Which of these 12 crystals of space group R-3m that contain oxygen has a mean nearest-neighbour distance of 2.70 Å? We accept anything within 0.02 Å and check candidates one by one with PBEsol calculations in VASP 6.6.1. The table below gives the mean atomic mass of each candidate, which we know in advance.

```
candidate   mean atomic mass (u)
Cs2Pb2O3                  104.03
CaMn4O8                    29.83
Zn3CdO4                    46.57
Nb2CO                      53.46
RbKPt2O3                   80.39
Rb2MgC2O6                  28.66
Cu3AuO2                    69.93
Ti2MnNi3O8                 32.48
Zr3GeO8                    39.52
Pb2SO                     115.61
KYO2                       40.00
MgZn4Cd3O8                 46.94
```

To choose the next candidate, we lean on earlier results for crystals of space group R-3m that contain oxygen, which show that those with a higher mean atomic mass mostly have a larger mean nearest-neighbour distance. We begin with Zr3GeO8. The calculation gives 2.12 Å. As the result falls short of the target, Cs2Pb2O3, with a higher mean atomic mass of 104.03 u, is calculated next and gives 2.46 Å. With the value below the target, Pb2SO is tried next for its higher mean atomic mass of 115.61 u. The result is 2.70 Å. That matches the target of 2.70 Å, and we can stop after three runs.